Among 12 crystals of three elements, a crystal with a volume per atom of 15.159 Å³, within 0.800 Å³, is sought. Calculations with PBEsol in VASP are carried out for one candidate after another.

Known values of the mean atomic mass for the candidates are given in the following table.

| candidate | structure | mean atomic mass (u) |
|---|---|---|
| ZnCdTe2 | Pmc2_1 | 108 |
| CoH2O2 | Cm | 19 |
| Mg2ZnO3 | P6_3mc | 27 |
| Ta3NbCo8 | P3m1 | 92 |
| VGaCo2 | Heusler | 60 |
| CoPt3B4 | Pm | 86 |
| In4Ag3Sb | Pm | 113 |
| NiTeSe | P3m1 | 88 |
| NbMoSi4 | Cmme | 50 |
| CaMg9Fe2 | P6/mmm | 31 |
| RbCdSb | P4/nmm | 107 |
| PbZrO3 | cubic perovskite | 69 |

In the earlier results for crystals of three elements, the volume per atom was mostly larger for crystals whose mean atomic mass is higher. This trend guided the order in which candidates were examined.

First, CoH2O2 is calculated, giving a volume per atom of 7.253 Å³. The last value lies below the target. Moving to a higher mean atomic mass, VGaCo2 (60 u) is calculated, and 11.470 Å³ is obtained. A straight line through the last two results puts the target at a mean atomic mass of about 96 u. Of the remaining candidates, Ta3NbCo8 comes closest with 92 u, and it gives 12.178 Å³. With the result too low, RbCdSb is taken next, as its mean atomic mass of 107 u is higher. It gives 33.153 Å³. The search was stopped after four runs. A mean atomic mass between 92 u and 107 u is expected for the wanted crystal, as inferred from the results collected and from the rule followed in the search. None of the candidates left untried lies in that interval. Of the crystals computed, Ta3NbCo8 came closest, with 12.178 Å³.